The aim was to find the strain along [001] under uniaxial stress at which the band gap of Al2Ga2SnO8 (C2/m) reached 2.396 eV, within 0.008 eV. This was determined by calculations with PBE in VASP 6.6.1. Only the settings 0, +1, +2 and +3 % were accessible to the calculations.

Starting at 0 %, the calculation gave a value of 2.498 eV.

Because the opening run sat at an extreme of the range and its result exceeded the target, the search continued from the one side left open. Setting +2 % was tried next and yielded 2.392 eV. This met the target of 2.396 eV within the tolerance, and no further runs were made.